For VPtTe4 (P2/m), I determine with PBE calculations in SIESTA the pressure at which the maximum atomic spin moment comes to 1.791 μB within 0.005 μB. The geometries come from an earlier relaxation with PBEsol, not from the method used for the properties. Calculations were feasible at 0, 2, 4, 6 and 8 GPa and at no other setting.

A first calculation at 6 GPa results in 1.806 μB. Since the result is too high and one run does not indicate the direction, I add a run at 2 GPa, which gives 1.859 μB. Drawing a straight line through the two most recent results, I place the target at about 7.1 GPa. The calculation at 8 GPa, the closest setting available, yields 1.779 μB. No setting met the target. The target of 1.791 μB lies between the results for 6 GPa and 8 GPa, which are neighbouring settings, but neither result is within the tolerance. The closest is 8 GPa, with 1.779 μB. A linear interpolation between the two suggests the target would be reached at about 7.1 GPa.

All calculations described above appear in the following table, in the order they were made.

| pressure (GPa) | max. spin moment of an atom (μB) |
|---|---|
| 6 | 1.806 |
| 2 | 1.859 |
| 8 | 1.779 |